Adjusting the biaxial strain in its plane to give ZrTeSe (single layer) a chosen film height

Here I looked for the biaxial strain in its plane that gives ZrTeSe (single layer) a film height of 3.44 Å, allowing a deviation of 0.01 Å. All runs used PBEsol in VASP 6.6.1. One thing to be aware of is that the setting cannot be varied freely. Runs are possible at -3, -1.5, 0, +1.5 and +3 % and at no other values.

Starting at 0 %, the value is 3.38 Å. That is too low, and one run alone does not tell which way to go, so the second run is at +3 %. It gives 3.27 Å. From the last two runs, a linear estimate gives about -1.6 %. Taking the nearest available setting, -1.5 %, the result is 3.45 Å. This result is within the tolerance, which ends the search.